This page tracks a search for the share of Cl replaced by Br that brings the lattice parameter b of HfTiN2Cl2 (P2_1/m) to 3.44 Å within 0.01 Å, with each run done in CP2K 2026.2 at the optB88-vdW level. Because runs can only be done at 0, 25, 50, 75 and 100 %, the question has to be settled at one of these settings.

The first run, at 100 %, gives 3.49 Å. The first run used the setting at the very end of the range, and its result came out too high. That leaves only the settings on one side of it, so the next run used 50 %, which gave 3.44 Å. With that, the result sits within the tolerance of the target, and the search closes after two runs.